## Finding a crystal with a wanted formation energy among crystals of space group I4/mmm

The task is to pick from 15 crystals of space group I4/mmm the one whose formation energy is −0.7195 eV/atom, to within 0.0700 eV/atom. Each candidate in turn is calculated with PET-MAD-S 1.6, using UPET 0.3.1.

We already have the mean atomic mass for all candidates. The table lists it.

| candidate | mean atomic mass (u) |
|---|---|
| Au2Pd | 166.8 |
| HfTi2CN2 | 52.4 |
| LiHfGe | 86.0 |
| K2Na3I5 | 78.2 |
| HfVGe | 100.7 |
| Ag3Pt | 129.7 |
| TaNb2C3 | 67.1 |
| ReGe2 | 110.5 |
| Lu2InN3 | 84.5 |
| TiMo2 | 79.9 |
| BaRh2P2 | 81.0 |
| Zn2SnS3 | 57.6 |
| Ti2NbN3 | 38.4 |
| Sr3Sc2S6 | 49.6 |
| Au3Pt | 196.5 |

A guide for crystals of space group I4/mmm: when the mean atomic mass is higher, the formation energy is mostly higher. Earlier results show this.

TiMo2 is tried first. Its formation energy is −0.1802 eV/atom.

The result exceeds the target, so a lower mean atomic mass is needed. Sr3Sc2S6 has 49.6 u and gives −2.2798 eV/atom.

Assuming a straight line through the last two results, the target lies at a mean atomic mass of about 72.1 u. We pick TaNb2C3, whose mean atomic mass of 67.1 u is closest, and get −0.7075 eV/atom.

This is the crystal we looked for.